# Setting the lattice parameter a of La2AlGaO6 (P4/mmm) by varying the pressure

The pressure at which the lattice parameter a of La2AlGaO6 (P4/mmm) reaches 3.798 Å, within 0.002 Å, is sought by calculations with PET-MAD-S 1.6 in UPET. No settings other than 0, 2.5, 5 and 7.5 GPa were considered in the runs.

The first calculation, at 2.5 GPa, results in 3.812 Å. It is known that pressure usually shortens the lattice parameters. As the current value is too high, 5 GPa is run next and gives 3.797 Å.

This is within the tolerance, and the search is ended. Interpolation between the runs places exactly 3.798 Å at about 4.83 GPa.